Here is the question. At which biaxial strain in the (10-10) plane does the minimum optical phonon frequency of Li3N (P6_3/mmc) reach 244.16 cm⁻¹, within 0.90 cm⁻¹? We answer it with LDA calculations in VASP. The catch is that runs exist for 0, +0.75, +1.5 and +2.25 % and for nothing in between.

Start with +1.5 %. The value comes out at 231.27 cm⁻¹. The value is below the target. We do not yet know the direction, so the next run is at 0 %. That gives 243.62 cm⁻¹. This meets the target 244.16 cm⁻¹ within the tolerance. No more runs are needed.